Screening films that contain selenium for a chosen value of the surface energy

Calculations with MACE-MPA-0 in MACE 0.3.16 are used, one candidate at a time, to find which of 11 films that contain selenium has a surface energy of 0.13 J/m² to within 0.02 J/m². The table below lists the mean nearest-neighbour distance of each candidate, taken from earlier calculations.

| candidate | crystal structure | film | mean nearest-neighbour distance (Å) |
|---|---|---|---|
| Cu3SbSe4(100) | I-42m | 14.3 Å | 2.435 |
| Co2SeC(100) | Pmn2_1 | 5.6 Å | 1.876 |
| Co2GeSeS2(001) | P2_1 | 5.5 Å | 2.250 |
| FeSe2(100) | Pnnm | 7.1 Å | 2.271 |
| Cd5TeSe2S2(100) | I-4m2 | 8.6 Å | 2.607 |
| Sn2Pb3Se4S(11-20) | R3m | 4.2 Å | 2.765 |
| Bi2Se3(001) | Pnma | 17.1 Å | 2.784 |
| MgZn3Se2S2(11-20) | P3m1 | 3.9 Å | 2.343 |
| ZnCd2SeS2(100) | Imm2 | 4.1 Å | 2.383 |
| Pt3Te2Se4(100) | C2/m | 6.7 Å | 2.523 |
| Mg3SnPb2Se6(010) | C2/m | 12.4 Å | 2.723 |

For films that contain selenium, earlier results indicate that a larger mean nearest-neighbour distance usually comes with a lower surface energy. The search uses this as a guide. With Pt3Te2Se4(100) as the first candidate, the result is 0.50 J/m². To bring the value down, the next candidate is Sn2Pb3Se4S(11-20), whose mean nearest-neighbour distance is larger at 2.765 Å. The result is 0.13 J/m². With this result inside the tolerance, the search among crystals ends after two runs.